# Search over share of Ti replaced by Zr for a wanted lattice parameter a of TiNiSn (half-Heusler)

The aim was to find the share of Ti replaced by Zr at which the lattice parameter a of TiNiSn (half-Heusler) reached 6.07 Å, within 0.01 Å. Calculations with PET-OMAD-S in UPET were used to answer this. Runs were possible only at the following settings: 0, 25, 50, 75 and 100 %.

A first calculation was made at 75 %. The result was 6.02 Å. As the value fell short of the target and one run could not show the direction, a second run was made at 100 %. It returned 6.07 Å. This was within the tolerance of the target, and the search ended after two runs.